# Screening crystals that contain caesium by band gap

The search covers 12 crystals that contain caesium. The goal is a band gap of 6.04 eV within 0.10 eV, calculated for each candidate in turn with HSE06@PBE in GPAW. The structures come from an earlier relaxation with r2SCAN, not with the method used here.

Here is the known mean atomic mass of each candidate.

| candidate | mean atomic mass (u) |
|---|---|
| Cs2AgAuO2 (C2/m) | 100 |
| Cs2CdPbBr3Cl3 (Pmmm) | 93 |
| CsLuSe2 (R-3m) | 116 |
| Cs2SiCl3F3 (Fmm2) | 51 |
| CsO (Immm) | 74 |
| CsLuCdTe3 (Cmcm) | 134 |
| Cs3Cd2PbF9 (P-3m1) | 67 |
| CsPbBr3 (Pnma) | 116 |
| CsAgO (I4/mmm) | 86 |
| Cs2Pt3Se4 (Fmmm) | 130 |
| CsI (rock salt) | 130 |
| CsRbAs2O4 (Pmc2_1) | 54 |

Past results for crystals that contain caesium guide the search. In these crystals a higher mean atomic mass mostly means a smaller band gap.

For CsO, the first candidate, you obtain 3.37 eV.

The value is too low. Next is Cs2SiCl3F3, whose mean atomic mass of 51 u is lower, and the result is 6.06 eV.

The value is close enough to 6.04 eV, so this crystal is the answer.